Looking for the pressure that gives ScRu (CsCl type) the wanted volume per atom

Task: tune the pressure until ScRu (CsCl type) has a volume per atom of 15.98 Å³, within 0.04 Å³. All runs are PBE in CP2K. The available settings are limited to 0, 2, 4, 6 and 8 GPa, and the answer must be sought among these.

Run 1 at 0 GPa gives 16.61 Å³.

With the value too high and knowing that pressure lowers the volume per atom, we step over to 4 GPa. That run gives 16.17 Å³.

The linear estimate says about 5.7 GPa. We ran the nearest available setting, 6 GPa, and got 15.97 Å³.

That is within the tolerance, so the search stops here after three runs.

To keep track, the runs just described are listed here in the order they were made.

```
pressure (GPa)  volume per atom (Å³)
0                              16.61
4                              16.17
6                              15.97
```